Finding the share of C replaced by Ge that gives SiC (wurtzite) a chosen lattice parameter c

Our task is to find the share of C replaced by Ge for which the lattice parameter c of SiC (wurtzite) comes to 6.470 Å, allowing a deviation of 0.070 Å. The calculations are done with PBE in the unnamed code. The calculations can only be run at the following settings: 0, 50, 75 and 100 %.

At 0 %, the starting point, the calculation yields 5.074 Å. We started at the edge of the range of settings. That result was too low, which left only the settings on one side as candidates. Of these, 75 % came next, with a result of 6.229 Å. From a linear estimate based on the last two runs, about 91 % should reach the target. The closest setting available is 100 %, giving 6.512 Å. This meets the target within the tolerance, and the search stops here. All together, three runs were made.

The table below lists every run described above, in the order in which it was made.

```
share replaced (%)  c (Å)
0                   5.074
75                  6.229
100                 6.512
```